### Finding the biaxial strain in the (0001) plane at which ZnHgS2 (R3m) has the required maximum zone-centre phonon frequency without LO shift

The aim is to find the biaxial strain in the (0001) plane at which the maximum zone-centre phonon frequency without LO shift of ZnHgS2 (R3m) comes to 440.3 cm⁻¹, within 0.9 cm⁻¹, using Stillinger-Weber calculations in LAMMPS. The accessible settings are limited to 0, +1, +2 and +3 %, and no intermediate values can be run.

A first run at +2 % yields 442.1 cm⁻¹. Since the value is too high and a single run gives no direction, a second run follows at +1 %, giving 446.2 cm⁻¹. This moved away from the target, so +3 %, on the other side, is tried next and gives 437.4 cm⁻¹. Results for the neighbouring settings +2 % and +3 % lie on either side of the target of 440.3 cm⁻¹, and both miss the tolerance. Closest is +2 %, which gives 442.1 cm⁻¹. A linear estimate between the two puts the target at about +2.4 %.

The table below gives every run from this study in the order it was carried out.

```
strain (%)  max. phonon at Γ, no LO shift (cm⁻¹)
2                                          442.1
1                                          446.2
3                                          437.4
```